Which of 14 single layers has a work function of 6.1 eV, within 0.1 eV? We answer this by calculating the work function with PBE+D3(BJ) in VASP, one candidate after the other.

The table below lists the mean nearest-neighbour distance of every candidate, as known from earlier calculations.

| candidate | mean nearest-neighbour distance (Å) |
|---|---|
| TaWMoS6 | 2.417 |
| HfTaSn2S8 | 2.515 |
| HfVTe4 | 2.768 |
| HfVS4 | 2.418 |
| Ti2Sn2SeS7 | 2.471 |
| Zr2HfSnTe8 | 2.887 |
| MoTeSe | 2.600 |
| LaNdBr4 | 3.139 |
| HfVSe4 | 2.556 |
| TiMoS4 | 2.403 |
| NbWSe2S2 | 2.464 |
| ZrTiAs2Br2 | 2.586 |
| TiTe2 | 2.760 |
| ReMoSe4 | 2.518 |

To choose the next candidate, the workflow relies on earlier results for single layers: in these, a larger mean nearest-neighbour distance mostly comes with a smaller work function.

Our first calculation, for MoTeSe, gives a work function of 4.6 eV.

Since the value is too low, we pick TiMoS4, whose mean nearest-neighbour distance is smaller at 2.403 Å. The calculation gives 6.1 eV.

We have found a match in TiMoS4, at 6.1 eV, after two runs.